Sought is the biaxial strain in the (001) plane that brings the basal-plane product of resistivity and mean free path of YSe (rock salt) to 10.1 ×10⁻¹⁶ Ω m², to within 0.1 ×10⁻¹⁶ Ω m², as calculated with PBEsol in Quantum ESPRESSO. At settings other than -2, -1, +1 and +2 %, no runs are possible.

To begin, +1 % is tried, giving 10.7 ×10⁻¹⁶ Ω m². Since the value is too high and a single run gives no direction, a second run follows at −1 %, with 10.4 ×10⁻¹⁶ Ω m². From the last two runs, a linear estimate gives about −3.0 %. Of the settings available, −2 % is nearest: 10.0 ×10⁻¹⁶ Ω m². Since this lies within the tolerance of the target value, no further runs are needed.